### Finding the biaxial strain in the (001) plane that gives PbBr2 (rutile) a desired band gap

We want to find the biaxial strain in the (001) plane at which PbBr2 (rutile) has a band gap of 2.340 eV, to within 0.005 eV, using PBEsol calculations in VASP. Calculations are available only at the following settings: -1, -0.5, 0, +0.5 and +1 %.

The search opens with a run at 0 %, which gives 2.386 eV.
The value is too high, and the direction to move is not yet known, so a second run follows at -0.5 %. It yields 2.395 eV.
That moved away from the target. The next run is therefore on the other side, at +1 %, and gives 2.288 eV.
The last two runs, joined by a straight line, suggest about +0.27 %. We therefore try +0.5 %, the nearest available setting, which gives 2.337 eV.
The result lies within the tolerance of the target value, so no further runs are needed.